The aim is to find the pressure that brings the lattice parameter a of Si5Ge3Sn2 (R3m) to 3.961 Å with a tolerance of 0.002 Å. Calculations are carried out at the PET-OMAD-S level in UPET 0.3.1. No settings other than 0, 0.5, 1 and 2 GPa were included in the calculations.

An initial run at 0 GPa yields 3.983 Å. The result to date is too high. It is established that pressure usually shortens the lattice parameters, so the search continues with 1 GPa, for which a value of 3.962 Å is obtained. Agreement with 3.961 Å is thus achieved within the tolerance, concluding the search after two runs.